Target: a maximum zone-centre phonon frequency without LO shift of 370.0 cm⁻¹, within 10.0 cm⁻¹, among 9 crystals of space group P3m1. Calculations run one candidate at a time, with PET-MAD-S 1.6+D3(BJ) in UPET 0.3.1.

Each candidate and its bulk modulus, computed earlier:

```
candidate   bulk modulus (GPa)
AlTlAsP                  65.05
Zn2TeS                   60.79
Zn2NCl                   58.80
AlGaInN3                180.45
Al2InAsP2                71.98
Ga8Te2Se5S               31.70
Sn4Se3S5                 38.06
Zn2TeSe                  55.54
HfPI                     29.91
```

The choice follows earlier results for crystals of space group P3m1: those with a higher bulk modulus mostly have a higher maximum zone-centre phonon frequency without LO shift as well. AlGaInN3 is calculated first and gives 781.0 cm⁻¹. That is too high, so the next candidate should have a lower bulk modulus: Al2InAsP2, with 71.98 GPa, which gives 438.1 cm⁻¹. A linear estimate from the last two results points to a bulk modulus near 50.44 GPa. The closest remaining candidate is Zn2TeSe, at 55.54 GPa, which gives 213.8 cm⁻¹. Following a straight line through the last two results, a bulk modulus of about 66.99 GPa should fit. AlTlAsP, with 65.05 GPa, is the nearest remaining and gives 376.8 cm⁻¹. Close enough to 370.0 cm⁻¹, so this crystal is the one looked for.